This section looks for the biaxial strain in the (10-10) plane that brings the volume per atom of HfTiC (R3m) to 14.738 Å³ within 0.020 Å³. Each run is a PBEsol calculation in GPAW. The available settings are 0, +0.5, +1 and +1.5 %. Nothing in between can be computed.

The first setting is 0 %, which gives 14.411 Å³. A value that is too low has to be corrected, and because stretching a crystal usually gives it more volume, the correction means going to +0.5 %. That run gives 14.516 Å³. The linear estimate from the last two runs is about +1.56 %. At +1.5 %, the nearest available setting, we get 14.733 Å³. This is within the tolerance of the target, so the search stops here.